**Locating a target mean nearest-neighbour distance for AlN (rock salt) by varying the share of Al replaced by In**

At what share of Al replaced by In does the mean nearest-neighbour distance of AlN (rock salt) come to 2.32 Å, within a tolerance of 0.01 Å? This is settled by calculations at the PBEsol level in VASP. Calculations are, however, available only at 0, 25, 50, 75 and 100 %, so the answer must be drawn from these settings alone.

A first calculation at 50 % produces 2.20 Å. As the value is below the target and the direction is not yet known, a second point is taken at 0 %, giving 2.02 Å.

A straight line through the last two runs reaches the target at about 83 %. The nearest available setting is 75 %, which gives 2.27 Å. A linear estimate from the last two points places the target near 90 %, so the next run is at 100 %, the closest setting available. It gives 2.32 Å. This falls within the tolerance, and the search concludes after four runs.